## Finding the biaxial strain in the (010) plane that gives BiSBr (Pnma) a chosen band gap

This section follows a search for the biaxial strain in the (010) plane at which the band gap of BiSBr (Pnma) equals 3.45 eV within 0.01 eV, using GLLB-SC in GPAW 26.7.0. Before these calculations, the structures were relaxed with a different method, r2SCAN+D3(BJ). Runs exist for 0, +1.2, +2.4 and +3.6 % and for no other settings, so the question has to be answered on this grid.

The first run, at 0 %, gives 3.38 eV. Since the first run, made at the end of the range, gave a value that was too low, every setting that could raise it lies on the same side. We take +1.2 % next and find 3.46 eV. This is within the tolerance of the target, so the search ends here.